For Ba2ZrTiO6 (P4/mmm), the pressure giving a band gap of 1.94 eV, within 0.01 eV, was sought. The runs used PBEsol in Quantum ESPRESSO. Runs were available for 0, 4, 8, 12 and 16 GPa, and only for these.

At 4 GPa, the starting point, the result was 1.89 eV.

Since the result was too low and a single run gave no direction, a second run followed at 12 GPa. The result was 1.98 eV.

The straight line through the last two points crossed the target at about 8.4 GPa. At 8 GPa, the nearest setting, the result was 1.94 eV.

The result lay within the tolerance of the target, so no further runs were made.